The aim is to find the biaxial strain in the (100) plane at which Ge2TeS (Pm) has a volume per atom of 27.359 Å³, to within 0.060 Å³. The runs use PET-OMat-S in UPET 0.3.1. Calculations can be done at -1.6, -0.8, 0, +0.8 and +1.6 % and at no other setting.

The first run, at −1.6 %, gives 26.086 Å³.

We are too low at the moment. Since stretching a crystal usually gives it more volume, −0.8 % is the sensible next step. It comes out at 26.463 Å³.

A straight line through the last two runs reaches the target at about +1.10 %. The nearest available setting is +0.8 %, which gives 27.084 Å³.

A linear estimate from the last two points puts the target near +1.51 %. We run the closest available setting, +1.6 %, and get 27.385 Å³.

Good enough. The search is finished.

All runs described above, in the order they were made:

```
strain (%)  volume per atom (Å³)
−1.6                      26.086
−0.8                      26.463
0.8                       27.084
1.6                       27.385
```